### Selecting from crystals of four elements by formation energy

The workflow calculates the formation energy of 11 crystals of four elements, one at a time. It stops when a result lies within 0.06 eV/atom of −0.54 eV/atom. The calculations use SevenNet-l3i5 in SevenNet. For all candidates, the mean atomic mass is known in advance. It is listed in the following table.

| candidate | structure | mean atomic mass (u) |
|---|---|---|
| ZrHf2TiSe8 | I-4 | 94 |
| Sc2TaNbRu4 | P4/nmm | 96 |
| Mn6GaAuC2 | P4/mmm | 62 |
| Mg2InPO2 | I4/mmm | 38 |
| Sc4TeSeO4 | Cmmm | 45 |
| Hf2TeSO10 | Pmc2_1 | 48 |
| Zn4TeSe2S | I-42m | 72 |
| TiAlBi2O6 | P4/mmm | 59 |
| AlWSe2S2 | Cmmm | 72 |
| ZrWMo2N4 | P-3m1 | 65 |
| Ca2Ir2S5O | Amm2 | 64 |

The choice of candidates is guided by earlier results for crystals of four elements. In these, the formation energy is mostly higher when the mean atomic mass is higher.

The first candidate is Ca2Ir2S5O. Its formation energy comes out as −0.89 eV/atom. The value falls short of the target. A crystal with a higher mean atomic mass is chosen next: Zn4TeSe2S, at 72 u. It gives −0.66 eV/atom. The target is higher than this result. The next choice is ZrHf2TiSe8, whose mean atomic mass is higher, at 94 u. It gives −1.03 eV/atom. For ZrHf2TiSe8, the value went the wrong way. The mean atomic mass alone does not determine the result. The search goes on. Since the value is too low, the next crystal needs a higher mean atomic mass. Sc2TaNbRu4 has a mean atomic mass of 96 u. Its calculated value is −0.58 eV/atom. This crystal meets the tolerance. The search among candidates is complete.